The question was which of 12 crystals that contain oxygen came to a band gap of 6.86 eV, within 0.20 eV. Candidates were calculated one after the other with r2SCAN+D3(BJ) in GPAW. The calculations started from structures already relaxed with HSE06.

Listed below is the mean atomic mass of each candidate, known in advance.

| candidate | structure | mean atomic mass (u) |
|---|---|---|
| SrCaO2 | R-3m | 39.9 |
| SiO2 | rutile | 20.0 |
| CaGeO3 | cubic perovskite | 32.1 |
| SiO2 | fluorite | 20.0 |
| AsNO | I2_12_12_1 | 35.0 |
| SiO2 | I4_1/amd | 20.0 |
| Ge2Bi2O7 | Fd-3m | 61.4 |
| Ba2BiSbO6 | R-3 | 70.1 |
| PNO | I2_12_12_1 | 20.3 |
| Ca2SiGeO6 | Fm-3m | 27.7 |
| SbNO | I2_12_12_1 | 50.6 |
| SiO2 | C2/m | 20.0 |

Among crystals that contain oxygen, a higher mean atomic mass had mostly gone with a smaller band gap in earlier results. The search was steered by this.

1. Started with Ba2BiSbO6, which gave 2.34 eV.
2. Result too low. Moved to a lower mean atomic mass with CaGeO3 (32.1 u): 1.56 eV.
3. Contrary to the guide, CaGeO3 gave a result further from the target, which showed that the mean atomic mass was not all that counted. Search continued. Since the value was too low, the next candidate needed a lower mean atomic mass. SiO2 (rutile), at 20.0 u, was run and gave 6.76 eV.

Its result lay within the tolerance, so this was the crystal looked for. The search ended after three runs.